Here we search 14 crystals that contain nitrogen for a minimum direct gap of 5.098 eV, allowing 0.200 eV either way. Every calculation is a PBE0@PBE run in GPAW, made for one candidate before moving on. All geometries were taken from earlier relaxations with r2SCAN. The table lists the candidates together with their mean atomic masses, which are already known.

| candidate | mean atomic mass (u) |
|---|---|
| InAlN2 (P3m1) | 42 |
| Si3Ge3N8 (Pm) | 30 |
| AgNO3 (R-3c) | 34 |
| RbTaN2 (R-3m) | 74 |
| Hf2N2O (C2/c) | 80 |
| Si3GeSeN4O (P1) | 31 |
| Zn4Si3GeN8 (P-4) | 33 |
| YIn2N3 (C2/c) | 60 |
| Sn3N4 (I-43d) | 59 |
| LiSi2N3 (Cmc2_1) | 18 |
| Y2Br3N (Ibam) | 72 |
| ZnGe2SnN4 (Cm) | 48 |
| AlNO4 (P3_121) | 17 |
| B3As2N (Imm2) | 33 |

For crystals that contain nitrogen, earlier results indicate that the minimum direct gap is mostly smaller where the mean atomic mass is higher. We let this steer the search. The search opens with Sn3N4, which gives 1.260 eV. The result is below the target. The next candidate should have a lower mean atomic mass, and LiSi2N3, at 18 u, gives 7.792 eV. The straight line through the last pair of results reaches the target at a mean atomic mass of about 35 u. We therefore take AgNO3, whose mean atomic mass is 34 u, and find 4.326 eV. A linear estimate from the last two results points to a mean atomic mass of roughly 30 u. Among those not yet tried, Si3Ge3N8 lies nearest with 30 u, and we obtain 5.716 eV. The result is above the target. The next candidate should have a higher mean atomic mass, and Zn4Si3GeN8, at 33 u, gives 5.168 eV. So this is the crystal we were seeking, and no further candidates need be examined.